**The biaxial strain in the (0001) plane at which SrCu2As2 (P-3m1) reaches a chosen volume per atom**

The task was to determine the biaxial strain in the (0001) plane that brings the volume per atom of SrCu2As2 (P-3m1) to 20.90 Å³ within 0.03 Å³. I used r2SCAN in VASP 6.6.1 for this. Runs are possible only at the following settings: -2.4, -1.2, 0, +1.2 and +2.4 %.

The first run, at 0 %, gave 20.62 Å³. With the result too low, I relied on the fact that stretching a crystal usually gives it more volume. That points towards +1.2 %, which gave 20.84 Å³. The last step went the right way but not far enough, so I went further, to +2.4 %. It gave 20.91 Å³. With this result the target is met within the tolerance, after three runs.